At which share of Si replaced by Sn does the lattice parameter c of Si (I4/mmm) reach 4.2557 Å, to within 0.0400 Å? Calculations with MACE-MPA-0 in MACE 0.3.16 answer this. The available settings are 0, 25, 50, 75 and 100 %, and no others.

First run at 100 %: the result is 4.7337 Å. Since the first run sat at the edge of the available settings and its value was too high, the remaining settings all lie on one side. Of these, 50 % is tried next and gives 4.2523 Å. That is within the tolerance, so the search ends here. By interpolation, the setting for exactly 4.2557 Å is about 50.4 %.